The aim is to identify, among 11 crystals of space group I4mm, a crystal whose band gap is 1.95 eV within 0.08 eV. Candidates are calculated sequentially with optB86b-vdW, using VASP 6.6.1. Structural relaxation preceded the calculations and was carried out with PBE.

For each candidate, the mean atomic mass is known in advance. The values are as follows.

\begin{tabular}{lr}
\hline
candidate & mean atomic mass (u) \\
\hline
CeNi2SiGe & 71.6 \\
SnP & 74.8 \\
BaCaTi2O6 & 36.9 \\
BaSrTi2O6 & 41.7 \\
BaTi2SnO6 & 44.8 \\
TaSbO5 & 54.7 \\
BaTi2PbO6 & 53.6 \\
Ba2Pd4SbAsP2 & 95.9 \\
Rb2TaNbO6 & 54.1 \\
WSiGe & 94.9 \\
SrTi2PbO6 & 48.7 \\
\hline
\end{tabular}

Among crystals of space group I4mm, a higher mean atomic mass has in earlier results mostly gone with a smaller band gap, and the choice is made accordingly. Starting with BaTi2PbO6, the calculated band gap is 2.10 eV. With the value too high, the next choice is TaSbO5, whose mean atomic mass of 54.7 u is higher. The calculation gives 1.80 eV. Since the value falls short of the target, the search moves to a lower mean atomic mass and takes Rb2TaNbO6 (54.1 u). Its result is 1.93 eV. This meets the target within the tolerance, and the crystal sought is thus identified.